The question is at which biaxial strain in the (0001) plane the maximum zone-centre phonon frequency without LO shift of LaCl3 (P6_3/m) reaches 243.27 cm⁻¹, within 0.40 cm⁻¹. Calculations with PBE in VASP answer it. Only the settings -2.4, -1.6, -0.8 and 0 % are available for runs.

At 0 % the result is 240.45 cm⁻¹.

The first setting tried was the outermost one available. The value it produced was too low. Only one direction is left open. The next run uses -0.8 % and returns 243.14 cm⁻¹. The tolerance is met. The search is complete after two runs.